Matching a wanted ionisation energy within sheets that contain bismuth

We search 9 sheets that contain bismuth for an ionisation energy of 6.6 eV, within 0.1 eV, calculating one candidate at a time with PBE0@PBE in GPAW 26.7.0. The structures used here had first been relaxed with r2SCAN+D3(BJ).

Earlier calculations give the band gap of each candidate:

| candidate | form | band gap (eV) |
|---|---|---|
| Bi2Sb4Te3Se6 | single layer | 1.8 |
| BiBr3 | single layer | 4.5 |
| BiSb3Te3Se3 | 2 layers | 1.2 |
| Bi3SbTe6 | single layer | 1.9 |
| BiSb3Te6 | single layer | 1.8 |
| Bi5SbTe9 | 2 layers | 1.4 |
| Bi2Se3 | single layer | 2.0 |
| BiClO | 2 layers | 4.3 |
| Bi2Sb2Te5S | 2 layers | 1.3 |

For sheets that contain bismuth, previous calculations show a trend: the band gap and the ionisation energy mostly rise together. A larger band gap therefore suggests a higher ionisation energy.

1. Starting with Bi3SbTe6, we obtain an ionisation energy of 5.9 eV.
2. The result is below the target. We turn to BiClO, whose band gap is larger at 4.3 eV, and obtain 8.5 eV.
3. Since the value exceeds the target, Bi2Se3 follows, with a smaller band gap of 2.0 eV. It yields 6.6 eV.

That settles the search: this crystal is the one wanted.